## Searching over the share of Ge replaced by Sn to reach a target density for SiGe3S8 (C2)

We searched for the share of Ge replaced by Sn at which SiGe3S8 (C2) had a density of 2.937 g/cm³, allowing a deviation of 0.020 g/cm³. All runs used PBE in GPAW 26.7.0. We restricted ourselves to 0, 33.3, 66.7 and 100 %, because no calculations could be carried out at any other setting.

We began with a run at 0 %, which gave 2.815 g/cm³. We had started at one end of the range, and the result there was already too low. Because no setting lay further out on that side, the search could only continue in the other direction. The next run used 66.7 % and returned 3.058 g/cm³. A straight line through the last two runs reached the target at about 33 %. The nearest setting available was 33.3 %, which gave 2.949 g/cm³. Since this was close enough to the target of 2.937 g/cm³, no further runs were needed.